LaAlH6 (R-3m): adjusting biaxial strain in the (0001) plane to reach a given band gap

We looked for the biaxial strain in the (0001) plane that brings the band gap of LaAlH6 (R-3m) to 2.308 eV (tolerance 0.006 eV), calculating with PBEsol in VASP 6.6.1. We can carry out calculations at -0.5, 0, +0.5 and +1 %, and at no other settings.

The first run, at 0 %, gives 2.345 eV.

The value lies above the target, so a second point at -0.5 % was calculated to fix the direction. It gives 2.384 eV.

Linearly, the target should lie near +0.47 %. The closest setting available is +0.5 %, and it gives 2.306 eV.

That is within the tolerance of the target, so the search stops here.